The target is a minimum direct gap of 2.56 eV, within 0.10 eV, among 11 crystals that contain aluminium. Each candidate's minimum direct gap is calculated in turn with RPBE in SIESTA. The geometries come from a prior relaxation with PBEsol. The table gives the known mean atomic mass of each candidate.

| candidate | mean atomic mass (u) |
|---|---|
| AlInO3 (R3c) | 38.0 |
| AlGa2InS6 (R3) | 47.4 |
| AlGa2In2P5 (R3m) | 55.1 |
| AlInCu2O4 (P-3m1) | 41.6 |
| Sc2AlGa3N6 (P3m1) | 34.2 |
| LaLuAl2O6 (R32) | 46.4 |
| Zn3AlInO6 (R3m) | 39.4 |
| Sc2AlN3 (C2/c) | 26.5 |
| ScAlO3 (R3c) | 24.0 |
| AlInCd3O6 (R3m) | 52.3 |
| AlInO3 (Cc) | 38.0 |

Among crystals that contain aluminium, a higher mean atomic mass has mostly gone with a smaller minimum direct gap in earlier results. That guided the choice here. First candidate: AlInCd3O6, giving 0.33 eV. Since the value is too low, the next choice is AlInO3 (R3c), whose mean atomic mass is lower at 38.0 u. The result is 2.58 eV. This crystal is the one being sought, so the search ends after two runs.